Search over share of K replaced by Na for KH (rock salt). Goal: Debye temperature = 324 K within 10 K. Runs: PBEsol, VASP. Runs are available only at 0, 25, 50, 75 and 100 %.

The first calculation, at 100 %, gives 513 K. Result of the first run is above the target. That run already sat at the limit of the range, so the search can only move one way. 50 % gives 384 K. Estimate by straight line: 27 %. Next run at 25 %: 349 K. From a linear fit to the last two runs, target near 7 %. Closest setting 0 % gives 318 K. The result is close enough to 324 K. Search ends.